Here we search among 14 crystals that contain oxygen for a crystal with an elastic constant C33 of 343.49 GPa, give or take 10.00 GPa. Each candidate is calculated separately with PBEsol in VASP 6.6.1. Before we start, it helps to look at what earlier calculations tell us. The following table gives the volume per atom for each candidate.

```json
[
  {"candidate": "CdP2O6 (P-31m)", "volume per atom (Å³)": 9.8},
  {"candidate": "ScAuO2 (P6_3/mmc)", "volume per atom (Å³)": 13.6},
  {"candidate": "SiGeO4 (I-4)", "volume per atom (Å³)": 15.5},
  {"candidate": "Ca2AuBrO2 (R-3m)", "volume per atom (Å³)": 19.4},
  {"candidate": "ScSbO4 (I-4)", "volume per atom (Å³)": 26.3},
  {"candidate": "Zn2Al3GaO8 (R-3m)", "volume per atom (Å³)": 9.7},
  {"candidate": "TlNO3 (R3m)", "volume per atom (Å³)": 16.8},
  {"candidate": "CdO (rock salt)", "volume per atom (Å³)": 13.0},
  {"candidate": "NbAsO5 (P4/nmm)", "volume per atom (Å³)": 13.0},
  {"candidate": "BaCdC2O6 (R-3m)", "volume per atom (Å³)": 13.5},
  {"candidate": "CsO2 (I4/mmm)", "volume per atom (Å³)": 22.3},
  {"candidate": "Na2TlAgO2 (I4mm)", "volume per atom (Å³)": 17.3},
  {"candidate": "SrHf2PbO6 (P4/mmm)", "volume per atom (Å³)": 13.8},
  {"candidate": "AgNO3 (R3c)", "volume per atom (Å³)": 12.7}
]
```

We can let earlier results guide the search. Among crystals that contain oxygen, those with a larger volume per atom have mostly shown a lower elastic constant C33.

For BaCdC2O6, the first candidate, the result is 87.44 GPa. Since the result is too low, the next candidate should have a smaller volume per atom. Zn2Al3GaO8, at 9.7 Å³, gives 385.56 GPa. A linear estimate from the last two results gives a volume per atom of about 10.2 Å³. The closest remaining candidate is CdP2O6, at 9.8 Å³. The result is 220.71 GPa. This is where the search finishes, and it finishes without finding the crystal we wanted. From what we have learned so far, and following the rule behind the search, its volume per atom ought to fall between 9.7 Å³ and 9.8 Å³. None of the remaining candidates has a volume per atom in that interval, so no further runs are needed. For reference, the best result came from Zn2Al3GaO8, at 385.56 GPa.